We sought the biaxial strain in the (11-20) plane at which the minimum direct gap of InTlB2O6 (R-3) reaches 2.31 eV, within 0.01 eV, using BLYP calculations in Quantum ESPRESSO. Structural relaxation preceded these calculations and was done with r2SCAN. Runs can be carried out only at -3, -2, -1 and 0 %, with no intermediate settings.

At -2 %, the initial run returns 2.37 eV.

This is too high, and since a single run does not show which direction to take, a second run was made at 0 %, giving 2.25 eV.

A straight line through the last two runs reaches the target at about -1.0 %. The nearest available setting is -1 %, which gives 2.31 eV.

This agrees with the target of 2.31 eV within the tolerance, and the search therefore ends here.